Searching films with (111) faces for a target work function

Calculations with PBE in VASP, made for one candidate at a time, are to find which of 11 films with (111) faces has a work function of 5.513 eV, within 0.060 eV. For each candidate the mean nearest-neighbour distance is already known from earlier work of this kind and appears in the table that follows.

\begin{tabular}{lrrr}
\hline
candidate & crystal structure & film & mean nearest-neighbour distance (Å) \\
\hline
Rh3Ir2(111) & – & 11 Å, Ir at the surface & 2.68 \\
Mg2Zn3Cd3(111) & – & 10 Å, Zn at the surface & 2.96 \\
MgCd3(111) & Cu3Au type & 10.3 Å & 3.14 \\
Al(111) & fcc & 14.0 Å & 2.86 \\
NiSi2(111) & fluorite & 6.3 Å & 2.33 \\
In(111) & – & 9 Å, In at the surface & 3.24 \\
TeS3(111) & Im-3m & 4.8 Å & 2.57 \\
GaAuGe(111) & – & 7 Å, Ge at the surface & 2.66 \\
ScPt3(111) & – & 9 Å, Sc at the surface & 2.78 \\
Ir2P(111) & antifluorite & 12.9 Å & 2.40 \\
Fe3Ni(111) & Cu3Au type & 4.1 Å & 2.50 \\
\hline
\end{tabular}

Earlier results for films with (111) faces show that those with a larger mean nearest-neighbour distance mostly have a smaller work function. This relation guides the choice among the candidates.

1. The first candidate is In(111), whose work function comes out as 3.835 eV.
2. The result is too low. The next candidate therefore has a smaller mean nearest-neighbour distance: TeS3(111), at 2.57 Å, which gives 5.865 eV.
3. By a linear estimate, a mean nearest-neighbour distance of about 2.69 Å should meet the target. Among the remaining crystals, Rh3Ir2(111) lies nearest with 2.68 Å. Its result is 5.528 eV.

This crystal meets the target, and the search ends after three runs.